Search over biaxial strain in the (001) plane for a set mean nearest-neighbour distance of W3Mo (Fm-3m)

The question is which biaxial strain in the (001) plane brings the mean nearest-neighbour distance of W3Mo (Fm-3m) to 2.714 Å, within 0.002 Å. Calculations with PBEsol in Quantum ESPRESSO answer it. Runs are possible only at -2, -1, 0, +1 and +2 %.

Run one is at −2 %. It gives 2.703 Å. So far the result is too low. Since stretching a crystal usually moves its atoms apart, the next setting is −1 %. It gave 2.713 Å. This meets the target of 2.714 Å within the tolerance. The search stops after two runs.